**Screening crystals that contain silver for a given density**

This section looks for a density of 7.246 g/cm³, within 0.200 g/cm³, among 10 crystals that contain silver. We compute the density of each candidate separately, with r2SCAN in the unnamed plane-wave code.

The mean atomic mass of each candidate is already known. The table lists it.

```
candidate,mean atomic mass (u)
InAg3 (Cu3Au type),109.61
Ag2O (CdI2 type),77.25
SrGa2Ag3 (P6/mmm),91.78
Al4AgAu2Pt (P2_1),100.60
CoAgSn2 (Pmn2_1),101.06
AgAuTe4 (P2/c),135.87
GaCd2AgSeS3 (Cm),72.20
LaAgO2 (R-3m),69.69
TiAl2Ag (P4/mmm),52.43
LiIn2AgS4 (I-4),59.09
```

In earlier results for crystals that contain silver, the mean atomic mass and the density mostly rise together. A higher mean atomic mass thus points to a higher density. This guides the choice. CoAgSn2 is calculated first. It gives 8.556 g/cm³. Since the result is too high, SrGa2Ag3 comes next. Its mean atomic mass of 91.78 u is lower. The calculation gives 7.308 g/cm³. This is the crystal that was sought.